For a set of 11 crystals that contain aluminium, a candidate with a band gap of 4.267 eV, within 0.200 eV, was sought. The calculations were performed with SIESTA and AM05, one candidate at a time. All calculations were performed on geometries previously relaxed with PBE.

For each candidate, the mean atomic mass is already known and is given in the table below.

```
candidate   structure  mean atomic mass (u)
La2AlRuO6        I4/m                    50
AlGa2In2N5     C222_1                    47
YAl2GaO6          R32                    31
Al2In3P5          R3m                    55
NaAlO2         Pna2_1                    20
Al4Ni3           C2/m                    41
Sc3AlO6            R3                    26
Al5GaAs6         P31m                    55
ScAlBi2O6          R3                    59
Al3BN4             Pm                    18
AlGaBSb3         P3m1                    79
```

Among crystals that contain aluminium, a higher mean atomic mass has been found in earlier results to go mostly with a smaller band gap, and the selection was guided accordingly. For ScAlBi2O6, the first candidate, the band gap was calculated as 2.889 eV. This result is too low, so a crystal with a lower mean atomic mass was chosen next: Al4Ni3, whose mean atomic mass is 41 u. It gave 0.000 eV. Contrary to expectation, the value obtained for Al4Ni3 lies further from the target, showing that the mean atomic mass alone does not govern the outcome. The search was continued. As the value was too low, Al3BN4 was taken next because of its lower mean atomic mass of 18 u. A value of 4.234 eV was obtained. This crystal is therefore the one that was sought, and the search was ended.